The aim here is to find the pressure at which the volume per atom of SnGeSiC (Pmm2) reaches 17.018 Å³ within 0.100 Å³, using PBEsol calculations in Quantum ESPRESSO. Runs are available at 0, 5, 10 and 20 GPa and at no other settings, which means the setting in question can only be one of these.

At 0 GPa, the first value obtained is 17.904 Å³. It is known that pressure lowers the volume per atom. With the current value too high, this pointed the search toward 5 GPa, and the run there gave 17.019 Å³. This satisfies the tolerance, and the search is complete.